# Solution: choosing the strain along [010] under uniaxial stress that gives Ge8Te4Se3S (Pm) its wanted band gap

For Ge8Te4Se3S (Pm), find the strain along [010] under uniaxial stress at which the band gap comes to 0.443 eV within 0.002 eV. Each run is a calculation with rev-vdW-DF2 in Quantum ESPRESSO. At settings other than 0, +0.8, +1.6 and +2.4 %, no runs are possible.

Run one is made at 0 % and gives 0.346 eV. Result of the first run: too low, at an extreme setting. That leaves the settings on one side only. Next: +1.6 %, which gives 0.437 eV. Not far enough yet, so the search continues past the last setting to +2.4 %, with 0.442 eV. That result is close enough to the target of 0.443 eV, and the search stops after three runs.